# Tuning the minimum direct gap of MgCdHF3 (Cmcm) by biaxial strain in the (001) plane

We seek the biaxial strain in the (001) plane that brings the minimum direct gap of MgCdHF3 (Cmcm) to 6.253 eV. The tolerance is 0.006 eV. Calculations use HSE06+D3(BJ) in VASP. Structural relaxation was done separately, with PBEsol. Calculations are available only at 0, +0.5, +1 and +1.5 %.

At 0 %, the result is 6.385 eV. The search began at an end of the available settings. That result exceeds the target. The next candidate is +1 %, on the only side left. It yields 6.303 eV. The last two runs suggest, by a straight line, about +1.61 %. The closest setting we can use is +1.5 %. It yields 6.256 eV. The result lies within the tolerance. The search ends after three runs.